# The pressure at which SnTe (rock salt) attains a chosen entropy at 298 K

We ask at which pressure the entropy at 298 K of SnTe (rock salt) reaches 48.10 J/(K·mol of atoms), within 0.20 J/(K·mol of atoms), and answer this with PBEsol calculations in VASP. Runs are available at 0, 1.5, 3 and 6 GPa and at no other settings.

The first run, at 1.5 GPa, gives 48.58 J/(K·mol of atoms).

The result is above the target, but from one run the direction to take is unclear. A run at 6 GPa gives 45.75 J/(K·mol of atoms).

Between 1.5 GPa and 6 GPa the result passes the target. A run at 3 GPa, within that range, gives 47.47 J/(K·mol of atoms).

None of the settings gives a result within the tolerance. The target, 48.10 J/(K·mol of atoms), falls between the results for 1.5 GPa and 3 GPa, which sit next to each other in the list. Of these, 1.5 GPa comes closer, with 48.58 J/(K·mol of atoms), while a straight-line estimate between the two gives about 2.1 GPa.

The table below lists all of the runs described above, in the order in which they were carried out.

```
pressure (GPa)  entropy at 298 K (J/(K·mol of atoms))
1.5                                             48.58
6                                               45.75
3                                               47.47
```